# Finding the biaxial strain in the (0001) plane that gives SiC (P6_3mc) a chosen strain normal to the plane

The aim is to find the biaxial strain in the (0001) plane at which SiC (P6_3mc) has a strain normal to the plane of 0.10 %, within 0.02 %. The runs use PET-OMat-S in UPET 0.3.1. The possible settings are -1, -0.5, +0.5 and +1 %. Values between them were not calculated.

A first calculation at +0.5 % yields -0.09 %. The last result was too low. In general, a crystal that is stretched in a plane usually gets thinner across it. This led to -1 % as the next setting, with a result of 0.20 %. By a linear estimate, the target lies at about -0.48 %. The run is made at -0.5 %, the nearest possible setting. It yields 0.10 %. This is close enough to the target. The search took three runs in all.